I wanted to find the biaxial strain in the (10-10) plane at which SiGe (P-6m2) has a volume per atom of 21.9 Å³ (tolerance 0.1 Å³), so I ran UPET with PET-MAD-S 1.6 at several settings. Any run I do has to be at one of -1.5, -0.75, 0, +0.75 and +1.5 %, as no other settings are possible.

I started at 0 % and got 21.4 Å³. The last result was too low, and since stretching a crystal usually gives it more volume, +0.75 % was the sensible next setting. That run gave 21.6 Å³.

From a linear estimate based on the last two results, the target should lie near +1.87 %. I ran the closest available setting, +1.5 %, and got 21.9 Å³. This is close enough to 21.9 Å³, and the search ended with that run.